The search covers 9 crystals that contain aluminium, with a formation energy of -0.3281 eV/atom, within 0.0100 eV/atom, as the aim. One candidate at a time is calculated with PBEsol in VASP.

The table below lists the volume per atom of every candidate, taken from earlier calculations.

```
candidate            volume per atom (Å³)
AlIn4As4P (Cm)                      26.43
AlGa7As8 (P3m1)                     22.72
AlIn5Sb2As4 (Pmm2)                  29.33
Al4TeS3 (Pm-3m)                     19.08
ScAl2GaO6 (Pm)                      10.38
Mn3AlN (Pm-3m)                      10.32
AlGa3Ag4Te4Se4 (C2)                 26.96
Al2In2BAs5 (R3m)                    23.11
Al5As2P3 (R3m)                      21.41
```

The choice is guided by earlier results for crystals that contain aluminium, in which the formation energy is mostly higher where the volume per atom is larger.

1. The calculation for AlIn5Sb2As4, taken first, yields -0.1671 eV/atom.
2. Since the result is too high, AlIn4As4P is taken next, with its smaller volume per atom of 26.43 Å³. It gives -0.2420 eV/atom.
3. The last two results, joined by a straight line, point to a volume per atom of about 23.10 Å³. Of the remaining crystals, Al2In2BAs5, with 23.11 Å³, is closest and gives -0.0657 eV/atom.
4. For Al2In2BAs5, the result departs from the target despite the rule of thumb. The volume per atom is evidently not the only factor, and the search proceeds. Since the result lies above the target, the next candidate should have a smaller volume per atom. The choice is AlGa7As8 (22.72 Å³), giving -0.3193 eV/atom.

The result meets the target of -0.3281 eV/atom within the tolerance, so this is the crystal sought.